Locating the biaxial strain in the (0001) plane at which ZnO (wurtzite) reaches a target lattice thermal conductivity at 300 K

Calculations with PET-MAD-S 1.6 in UPET determine at which biaxial strain in the (0001) plane the lattice thermal conductivity at 300 K of ZnO (wurtzite) comes to 53.8 W/(m K) within 0.2 W/(m K). The available settings are limited to -0.8, 0, +0.8 and +1.6 %.

The search begins at -0.8 %, which gives 55.9 W/(m K). The result at the extreme setting exceeds the target, which leaves settings on a single side. Of these, +0.8 % is the next to run, and it returns 53.9 W/(m K). This lies within the tolerance of the target, and the search ends here.